For HfTaMoC3 (P-3m1), the pressure is varied until the volume per atom comes to 11.18 Å³ within 0.04 Å³. Method: r2SCAN, program: VASP 6.6.1. Calculations can be carried out at 0, 5, 10, 15 and 20 GPa and at no other settings.

The search begins at 0 GPa, which gives 11.29 Å³.

Result so far: too high. It is known that pressure lowers the volume per atom. Accordingly, 5 GPa was run next and gave 11.11 Å³. No setting meets the tolerance. The target of 11.18 Å³ lies between the results for 0 GPa and 5 GPa, which are neighbouring settings, but neither result is close enough. The closest is 5 GPa, with 11.11 Å³. A straight line between the two results reaches the target at about 3.1 GPa.